Which of 8 crystals with the rock-salt structure has a shear modulus of 44 GPa, within 4 GPa? To answer this, the shear modulus is calculated candidate by candidate at the PET-MAD-S 1.6 level using UPET. The mean nearest-neighbour distance of each candidate, known from earlier calculations, is listed below.

```
candidate,mean nearest-neighbour distance (Å)
MgO,2.1012
SiC,2.0170
GaAs,2.6621
GaSe,2.7304
SnS,2.9140
YSb,3.1009
WC,2.1787
TlBr,3.3384
```

Earlier results for crystals with the rock-salt structure indicate that those with a larger mean nearest-neighbour distance mostly have a lower shear modulus, and this trend guides the choice of candidates.

The first candidate, MgO, gives a shear modulus of 137 GPa. Since the result lies above the target, the next candidate should have a larger mean nearest-neighbour distance. The choice is GaAs (2.6621 Å), giving 35 GPa. Since the result lies below the target, the next candidate should have a smaller mean nearest-neighbour distance. The choice is WC (2.1787 Å), giving 125 GPa. On the basis of the results obtained and the rule guiding the search, the sought crystal is expected to have a mean nearest-neighbour distance between 2.1787 Å and 2.6621 Å. None of the remaining untested candidates falls within this interval, and the search therefore ends without a match after three runs. The closest result was obtained for GaAs, at 35 GPa.